The longitudinal speed of sound of crystals that contain caesium: a search for a target value

Here we search among crystals. There are 11 crystals that contain caesium to choose from. We want a longitudinal speed of sound of 2.65 km/s (within 0.05 km/s). Each calculation uses UPET 0.3.1 with PET-MAD-S 1.6 and covers one candidate.

The table below lists the mean nearest-neighbour distance for each candidate. These values come from earlier calculations.

```
candidate           mean nearest-neighbour distance (Å)
Cs2SnPbCl6 (Fm-3m)                                3.029
CsGeI2Br (Pmmm)                                   3.119
CsNaGeCl6 (F-43m)                                 2.517
CsRbSr2Cl6 (Amm2)                                 2.987
CsNaCl2 (Cmcm)                                    2.913
CsSnAs (P6_3mc)                                   3.023
Cs2PtI6 (Fm-3m)                                   3.008
CsKSnCl6 (F-43m)                                  2.713
Cs2LiBi (Cmcm)                                    3.355
Cs2YAgCl6 (P4/mmm)                                2.805
CsRbZrF6 (P-3m1)                                  2.236
```

For crystals that contain caesium, past results show a trend. When the mean nearest-neighbour distance is larger, the longitudinal speed of sound is mostly lower. We let this guide the search. First up: Cs2SnPbCl6. We get a longitudinal speed of sound of 3.13 km/s. Above the target, so the next candidate should have a larger mean nearest-neighbour distance. Cs2LiBi, at 3.355 Å, gives 2.05 km/s. A linear estimate gives a mean nearest-neighbour distance of about 3.174 Å. We choose CsGeI2Br, whose mean nearest-neighbour distance of 3.119 Å is the closest remaining. The calculation gives 2.62 km/s. That is our crystal. In total we made three runs.